The question was which of 8 crystals that contain barium has a static permittivity of 11.4, within 0.3. I calculated the static permittivity one candidate at a time with PBE+D3(BJ) in Quantum ESPRESSO 7.5.

The table below collects the band gap of the candidates from earlier calculations.

```
candidate  structure  band gap (eV)
BaI2            Pnma            3.3
BaI2       CdI2 type            3.5
BaO2          I4/mmm            2.3
BaCl2      CdI2 type            5.1
BaCl2       fluorite            5.7
BaCl2           Pnma            5.1
BaCl2          P-62m            4.6
BaI2           P-62m            3.0
```

Earlier results for crystals that contain barium show that those with a larger band gap mostly have a lower static permittivity, so I used that to guide the choice.

BaCl2 (fluorite) came first and gave 7.6. Since the result was too low, I moved to a crystal with a smaller band gap, BaCl2 (P-62m) (4.6 eV), and got 11.7. Since this is within the tolerance, this crystal is the answer, found after two runs.